Using PBE in the unnamed plane-wave code, runs at several settings of biaxial strain in the (010) plane are made until the strain normal to the plane of CuSn4 (Ccce) lies within 0.300 % of −4.023 %. Results can be obtained for -3, -1.5, +1.5 and +3 %, and for no other settings.

A first calculation at −3 % yields 2.821 %.

So far the result is too high, and a crystal that is stretched in a plane usually gets thinner across it. This points to +1.5 % as the next setting. It gives −1.480 %.

From the last two runs, a linear estimate gives about +4.2 %. Of the settings available, +3 % is nearest: −3.958 %.

This is within the tolerance, so the search ends here.

Each run mentioned above appears in the following table, in the order it was made.

```
strain (%),normal strain (%)
-3,2.821
1.5,-1.480
3,-3.958
```